The question is at which pressure the volume per atom of HfNiSi (half-Heusler) reaches 14.79 Å³, within 0.07 Å³. Calculations with PBE in VASP 6.6.1 are used to answer it. No settings other than 0, 4, 8 and 16 GPa could be computed in this series.

The initial run at 0 GPa returned 16.12 Å³.

Given that pressure lowers the volume per atom, a value that is too high indicates on which side the next setting should lie. Accordingly, 8 GPa was chosen and gave 15.38 Å³.

According to a linear estimate based on the last two runs, the target lies at about 14.4 GPa. The nearest possible setting is 16 GPa, and it gave 14.79 Å³.

This result falls within the accepted tolerance around the target of 14.79 Å³. No further setting was tested.